## Finding the biaxial strain in the plane normal to [111] at which SnTe (rock salt) reaches a given shortest interatomic distance

To find the biaxial strain in the plane normal to [111] that gives SnTe (rock salt) a shortest interatomic distance of 3.095 Å within 0.001 Å, I ran LDA calculations in the unnamed plane-wave code. We can only run the calculations at -2.5, -2.08, -1.67, -1.25, -0.83, 0, +1.25, +1.67, +2.08 and +2.5 %.

I started at 0 %, which gives 3.117 Å.

The value so far is too high. Since stretching a crystal usually moves its atoms apart, the next run was -1.67 %, which gave 3.102 Å.

A straight line through the last two runs reaches the target at about -2.45 %. The nearest available setting is -2.5 %, which gives 3.095 Å.

This lies within the tolerance of the target, which ends the search.